A sequence of runs with r2SCAN in the unnamed plane-wave code is carried out to identify the thickness of a film with (11-20) faces at which the electron affinity of GaInF6 (R-3) equals 5.57 eV within 0.02 eV. The settings considered here are restricted to 5.2, 7.8, 10.3 and 12.9 Å.

At 10.3 Å, a value of 5.95 eV is obtained. As the value lies above the target and one run alone does not indicate the trend, 7.8 Å is tried next, giving 5.81 eV. The last step went in the right direction but not far enough, so 5.2 Å is tried next. It gives 5.56 eV. This lies within the tolerance, and the search was concluded after three runs.